Among 10 crystals that contain mercury, I'm looking for one whose elastic constant C44 comes to 5 GPa, within 1 GPa. Method: PET-OMat-S+D3(BJ) in UPET 0.3.1, one candidate per run. The table lists the mean nearest-neighbour distance of each candidate, known from previous calculations.

| candidate | structure | mean nearest-neighbour distance (Å) |
|---|---|---|
| HgCdSe2 | R3m | 2.6615 |
| ZnHg2SeS2 | P3m1 | 2.4825 |
| Hg6TeS5 | P31m | 2.5847 |
| CdHgS2 | P3m1 | 2.5475 |
| Cd4HgS5 | R3m | 2.5408 |
| MgHgTe2 | R3m | 2.7934 |
| ZnHg2S3 | I-4m2 | 2.4532 |
| HgPbTe2 | R3m | 2.8965 |
| HgPbSe2 | P3m1 | 2.7240 |
| Cd3HgSe3S | R3m | 2.5936 |

Earlier results for crystals that contain mercury show that those with a larger mean nearest-neighbour distance mostly have a lower elastic constant C44. That guides which candidate to try. I started with CdHgS2, which gives an elastic constant C44 of 14 GPa. The result is above the target, so the next candidate should have a larger mean nearest-neighbour distance. HgPbSe2 has 2.7240 Å and comes out at 5 GPa. That matches the target of 5 GPa, and the search is done after two runs.